We search for the strain along [010] under uniaxial stress at which the transverse strain of Na2PHO4 (P2_1) equals −0.36 % within 0.04 %, using PBEsol in VASP. Runs can only be done at -1, -0.5, +0.5 and +1 %. Nothing in between is available.

We start at −1 % and obtain 0.38 %. The value so far is too high. Since a crystal that is stretched in one direction usually shrinks across it, the next run moves to +0.5 %, which gives −0.18 %. Joining the last two results by a straight line gives about +0.98 % for the target. At +1 %, the nearest setting, the result is −0.36 %. That is close enough to the target of −0.36 %, so the search stops here after three runs.